## Searching crystals of space group R3m that contain antimony for a target minimum optical phonon frequency

Which of 14 crystals of space group R3m that contain antimony had a minimum optical phonon frequency of 26.27 cm⁻¹, within 0.70 cm⁻¹? To find out, we calculated the minimum optical phonon frequency of one candidate at a time, using PBEsol in the unnamed code.

For each candidate, the volume per atom was available from earlier calculations, and we gathered these values into the table below.

| candidate | volume per atom (Å³) |
|---|---|
| GaIn6Sb7 | 33.767 |
| Tl3SbSe3 | 29.022 |
| Ga5Sb3P2 | 25.058 |
| In7Sb3As4 | 30.913 |
| Al2In3Sb5 | 32.367 |
| AlIn4Sb2P3 | 27.825 |
| Al5Ga2Sb2As5 | 24.401 |
| GaInSb2 | 31.573 |
| AlGaSbAs | 25.655 |
| Ga3B2Sb5 | 24.026 |
| Al2BiSb | 30.530 |
| Al4GaSbAs4 | 23.941 |
| AlGa2In2Sb5 | 31.087 |
| AlGaIn2Sb4 | 31.694 |

We used a trend seen in earlier results for crystals of space group R3m that contain antimony: those with a larger volume per atom mostly had a lower minimum optical phonon frequency. This guided which candidate we picked.

We began with AlIn4Sb2P3 and obtained a minimum optical phonon frequency of 28.33 cm⁻¹. The last value was too high, so we looked for a larger volume per atom. With 29.022 Å³, Tl3SbSe3 fit, and it gave 27.61 cm⁻¹. The last two results defined a straight line, which met the target at a volume per atom of about 31.250 Å³. We chose AlGa2In2Sb5 (31.087 Å³) as the closest match and obtained 26.45 cm⁻¹. The value lay within the tolerance, so this crystal was the one, and the search was complete after three runs.